For AlCuO2 (R-3m), the pressure is to be found at which the lattice parameter c equals 16.812 Å within 0.006 Å. To this end, a series of calculations is performed in VASP with PBEsol. Runs were possible at 0, 2, 4, 6 and 8 GPa only, and the discussion below is confined to these settings.

Beginning at 0 GPa, the first run returns 16.926 Å. At 4 GPa, the calculation gives 16.866 Å. This setting was selected because the preceding value was too high and because pressure usually shortens the lattice parameters.

Linear estimation from the two latest runs suggests a setting of about 7.6 GPa. The nearest available choice, 8 GPa, is calculated next and yields 16.811 Å. This is sufficiently close to the target value of 16.812 Å, and the search ends here.

In summary, the complete sequence of runs is set out in the following table.

| pressure (GPa) | c (Å) |
|---|---|
| 0 | 16.926 |
| 4 | 16.866 |
| 8 | 16.811 |